## Lattice parameter a of WMoTe4 (P-6m2) as a function of pressure

The aim of this series of runs is to find the pressure at which the lattice parameter a of WMoTe4 (P-6m2) reaches 3.492 Å, within 0.004 Å. Each run is a rev-vdW-DF2 calculation in CP2K. Runs can be carried out at 0, 1.5, 3, 4.5 and 6 GPa and at no other settings.

A first calculation at 0 GPa returns 3.584 Å.

The value so far was too high, and since pressure usually shortens the lattice parameters, the search moved to 3 GPa, which gave 3.535 Å.

According to a linear estimate based on the last two runs, the target is reached at about 5.6 GPa. The nearest available setting is 6 GPa, where the result is 3.494 Å.

This meets the target of 3.492 Å within the tolerance, and the search stopped after three runs in total.

All of the runs discussed so far are collected in the following table, in the order in which they were made.

| pressure (GPa) | a (Å) |
|---|---|
| 0 | 3.584 |
| 3 | 3.535 |
| 6 | 3.494 |